# Biaxial strain in the (10-10) plane required for a target mean nearest-neighbour distance in ZnCdTeSe (P3m1)

The biaxial strain in the (10-10) plane at which the mean nearest-neighbour distance of ZnCdTeSe (P3m1) reaches 2.6113 Å, within 0.0020 Å, is sought by calculations with PBE in VASP. Runs are possible only at the following settings: -1.5, 0, +1.5 and +3 %.

The initial calculation is performed at 0 % and yields 2.5860 Å. Because stretching a crystal usually moves its atoms apart, and the value so far is too low, the search was moved to +1.5 %. A value of 2.5980 Å was found.

A linear estimate from the last two runs places the target at about +3.2 %. The run is made at +3 %, the nearest available setting, and gives 2.6107 Å. With this, 2.6113 Å is reached within the tolerance, and no further setting is tried.